The task is to find, among 11 crystals that contain gallium, one with a band gap of 1.016 eV within 0.050 eV. The band gap is calculated with PBE in CP2K, candidate by candidate.

Earlier calculations give the following formation energy for the candidates:

| candidate | structure | formation energy (eV/atom) |
|---|---|---|
| GaIn3AsP3 | Amm2 | −0.294 |
| AlGaIn2Sb4 | P3m1 | −0.136 |
| AlGaTeO6 | P-42_1m | −1.579 |
| Li2AlGaTe4 | I-4 | −0.759 |
| GaInO3 | R-3c | −1.541 |
| AlGa4As5 | I-4m2 | −0.392 |
| Lu2Ga2SbAsP2 | Pmm2 | −0.484 |
| Sc5Ga2N7 | R-3m | −1.416 |
| GaInSbP | Pmm2 | −0.171 |
| AlGa3Sb2P2 | Fmm2 | −0.262 |
| Ga5InAs4P2 | Pm | −0.344 |

For crystals that contain gallium, earlier results link a higher formation energy mostly to a smaller band gap. The next candidate is chosen accordingly.

1. The first calculation, for Ga5InAs4P2, gives 0.218 eV.
2. This is too low, so next is a crystal with a lower formation energy: Sc5Ga2N7, with −1.416 eV/atom. It gives 0.630 eV.
3. The value falls short, so we choose a lower formation energy. AlGaTeO6, with −1.579 eV/atom, gives 0.983 eV.

That matches the target of 1.016 eV, so this crystal is the one sought. The search ends after three runs.